**Selecting bismuth-doped crystals by their change in volume per atom**

Among 11 bismuth-doped crystals, we searched for one with a change in volume per atom of 2.199 % to within 0.100 %. Each candidate was calculated in turn with PET-MAD-S 1.6 as implemented in UPET.

For each candidate, the distance to the site's neighbours has been calculated previously. The values are collected below.

```
candidate	crystal structure	defect	mean distance to neighbours (Å)
Si2Ge3C	Cm	Bi-doped, cell of 36 atoms	2.309
AlAgTe2	R-3m	Bi-doped, cell of 28 atoms	2.935
In	I4/mmm	Bi-doped, cell of 32 atoms	3.404
Ni3Pd3Si2Ge	P-6	Bi-doped, cell of 27 atoms	2.689
SrTiO3	cubic perovskite	Bi-doped, cell of 40 atoms	2.726
Ag3AsS4	P-43m	Bi-doped, cell of 32 atoms	2.579
ReMoTe2S2	Imm2	Bi-doped, cell of 24 atoms	2.909
BaZnPdSb2	P4/nmm	Bi-doped, cell of 30 atoms	2.813
TaW2MoN4	P-3m1	Bi-doped, cell of 32 atoms	2.499
Ge2Sb2Te5	Cm	Bi-doped, cell of 36 atoms	3.135
SrAg4Sb2	R-3m	Bi-doped, cell of 28 atoms	3.138
```

The search is guided by a trend seen in earlier results for bismuth-doped crystals. In these, a larger distance to the site's neighbours is mostly accompanied by a smaller change in volume per atom. For the first candidate, Bi-doped Ge2Sb2Te5, the change in volume per atom came out as 0.638 %. To raise the result, the next candidate needed a smaller distance to the site's neighbours. Bi-doped SrTiO3, with 2.726 Å, gave -0.154 %. For Bi-doped SrTiO3, the result went in the wrong direction. The distance to the site's neighbours alone therefore does not settle the outcome. Since the value was below the target, we chose a crystal with a smaller distance to the site's neighbours. The choice was Bi-doped Si2Ge3C, at 2.309 Å, which gave 2.213 %. It is therefore the crystal that was looked for. The search required three runs.